## Finding a target minimum direct gap among crystals that contain selenium

This section looks for a minimum direct gap of 1.398 eV, within 0.050 eV, among 15 crystals that contain selenium. We compute the minimum direct gap of each candidate separately, with r2SCAN+rVV10 in VASP. The geometries come from an earlier relaxation with r2SCAN+D3(BJ).

For all candidates, the mean atomic mass is known in advance. It is given below.

```
candidate	structure	mean atomic mass (u)
In4Se3S	P3m1	91.03
ScSbTe2Se	R3m	100.18
Ga5InSe6	Cm	78.11
HfTiSe2S2	P2/m	74.74
HfSn2Se2S4	C2/m	78.01
Ga2SeS	P6_3mc	62.62
Sc4Bi2Te8Se	Cm	113.17
ZrHf3Se8	C2/m	104.87
ZnHgSe2	P-4m2	105.98
Ga2SeS	C2/m	62.62
Al6Te2Se3S	Cm	57.17
WMo3Se2S6	Cm	68.50
Mo2SeS3	P-3m1	61.18
Zr2TiSe6	C2/m	78.24
AuSbP2Se6	C2	85.45
```

Earlier work on crystals that contain selenium shows a trend. A higher mean atomic mass mostly comes with a smaller minimum direct gap. The next candidate is chosen with this in mind.

1. ZrHf3Se8 is calculated first. It gives 0.915 eV.
2. The value falls short of the target. A lower mean atomic mass is called for. AuSbP2Se6 has 85.45 u and gives 1.380 eV.

This is the crystal that was sought.